Identifying a crystal of suitable mean nearest-neighbour distance among crystals of space group P-4m2

Which of 9 crystals of space group P-4m2 has a mean nearest-neighbour distance of 2.43 Å, within 0.02 Å? The mean nearest-neighbour distance is calculated with r2SCAN in GPAW for one candidate at a time.

The following table gives the known mean atomic mass of every candidate.

```
candidate  mean atomic mass (u)
AlInB2Sb4                    81
AlIn5N6                      57
Zn3CdSe4                     78
NaTiCuN2                     32
WSiGe2                       89
B2AsP                        32
SiGe2C                       46
GaIn5Sb6                    115
Si7Sn                        39
```

The choice of candidates is guided by earlier results for crystals of space group P-4m2, in which a higher mean atomic mass mostly coincides with a larger mean nearest-neighbour distance.

For AlIn5N6, the first candidate, the calculation gives 2.10 Å. Too low a value calls for a higher mean atomic mass, so WSiGe2 (89 u) follows. It gives 2.43 Å. The crystal therefore meets the requirement, and no further candidate is examined.